### Screening crystals that contain selenium by mean nearest-neighbour distance

Among 13 crystals that contain selenium, which one reaches a mean nearest-neighbour distance of 2.24 Å, within 0.02 Å? We calculate the mean nearest-neighbour distance with PET-OMat-S in UPET 0.3.1, candidate by candidate.

Each candidate's mean atomic mass is known in advance, as follows:

```
candidate     structure  mean atomic mass (u)
BeSe           wurtzite                  44.0
Cd4TeSeS2            Pm                  90.0
Mg2Zn3SeS4          R3m                  45.2
Mn2SeS             R-3m                  55.2
SrSn2PbSe6       P4/mmm                 100.6
FeSe4              C2/m                  74.3
MgHfSe3             R-3                  87.9
MgZn3SeS3            Pm                  49.4
ZnBe2CdTeSe3         Cm                  70.0
GaAuSe2           P-3m1                 106.2
Zn8Se3S5           P3m1                  57.5
InAgSeS             R3m                  83.4
MgZnTeSe           Pmm2                  74.1
```

We know something from earlier results. In crystals that contain selenium, the mean nearest-neighbour distance is mostly larger when the mean atomic mass is higher. The search uses this. Starting with MgZn3SeS3, we obtain 2.39 Å. The result is too high. BeSe has a lower mean atomic mass, namely 44.0 u. It comes out at 2.24 Å. This is the crystal we were looking for. Its result matches the target, 2.24 Å.